Our aim is to find the shear strain between [100] and [001] at which Hf2Ta2NbC5 (Imm2) has a mean nearest-neighbour distance of 2.2454 Å, within 0.0010 Å. To this end we carry out a series of PBE calculations in VASP 6.6.1. In answering this, we are restricted to the settings at which a run can be made, namely 0, +0.75, +1.5 and +2.25 %.

We begin at 0 %, where the calculation yields 2.2514 Å. The first run was made at one end of the range of settings, and its value came out too high. Only settings on one side of it are left to try, so we turn next to +0.75 %, which gives 2.2451 Å. Since this is within the tolerance of the target, the search ends at this point.